Target for this series: a minimum direct gap of 3.353 eV for SiS2 (CdI2 type), within 0.008 eV, by adjusting the biaxial strain in the (0001) plane. Calculations are done with DSH in VASP. The structures used here are those obtained from a relaxation with HSE06+D3. No settings other than -1.5, 0, +1.5 and +3 % could be computed in this series.

The series began at +1.5 %, with a result of 3.257 eV. As the value is too low and the direction is not yet known, a second point was calculated at +3 %. The result was 3.194 eV. The last step went in the wrong direction. The next run was made on the other side, at 0 %, and gave 3.307 eV. A straight line through the last two runs reaches the target at about −1.2 %. The nearest available setting, −1.5 %, gave 3.349 eV. The result agrees with the target of 3.353 eV within the tolerance, so no further runs are needed. The search took four runs.